For TiCoGe (P-62m), we seek the pressure that yields a maximum atomic spin moment of 0.004 μB to within 0.007 μB, by means of PBEsol calculations in VASP 6.6.1. The settings considered here are limited to 0, 2.5, 5 and 10 GPa.

The search begins at 0 GPa, where the value is 0.130 μB. The starting setting lay at the end of the available range and produced a value that was too high. Only settings on one side are thus admissible, and 2.5 GPa, tested next, gives 0.103 μB. A straight line through the last two runs reaches the target at approximately 11.7 GPa. The nearest available setting, 10 GPa, gives 0.000 μB. As this matches 0.004 μB within the tolerance, the procedure is complete after three runs.